# Searching crystals of space group P6/mmm that contain chlorine for a chosen volume per atom

This example searches 11 crystals of space group P6/mmm that contain chlorine for a volume per atom of 36.6 Å³, within 0.9 Å³. Using VASP with PBE, we calculate the candidates one by one. We start from the mean atomic mass, which is known for all candidates. It is listed here:

```
candidate,mean atomic mass (u)
AlCl2F,29.22
Rb2N3Cl,41.40
Be2Cl,17.82
Ge7Cl,67.98
KTe2Cl,82.44
KH2Cl3,24.58
Ba2BCl,80.23
Ag3BrCl2,79.07
ScI2Cl,83.55
AgCl,71.66
Ti2Cl,43.73
```

The choice is guided by earlier results for crystals of space group P6/mmm that contain chlorine. In these, a higher mean atomic mass mostly comes with a larger volume per atom.

For the first candidate, AgCl, the volume per atom is 22.6 Å³. As the value falls short of the target, a crystal with a higher mean atomic mass is chosen next. This is KTe2Cl, at 82.44 u, and the result is 41.5 Å³. A straight line through the last two results puts the target at a mean atomic mass of about 79.65 u. Of the remaining candidates, Ba2BCl comes nearest, with 80.23 u, and gives 37.2 Å³. Since the result lies within the tolerance of the target, this is the crystal we were searching for.